The aim was to find the biaxial strain in the (0001) plane at which the mean nearest-neighbour distance of HfZn3Ga3 (R-3m) reached 2.7310 Å, within 0.0020 Å. This was done with HSE06 calculations in the unnamed plane-wave code. Only the settings -1.5, -1, -0.5 and 0 % were available for the runs.

A first run was made at 0 % and gave 2.7733 Å.

At this stage the result was too high. It is known that stretching a crystal usually moves its atoms apart, so the search moved to -1 %. There the value was 2.7456 Å.

Drawing a straight line through the last two results placed the target near -1.53 %. The closest setting available was -1.5 %, and it gave 2.7317 Å.

That value was close enough to 2.7310 Å, and no further runs were made. In total the search took three runs.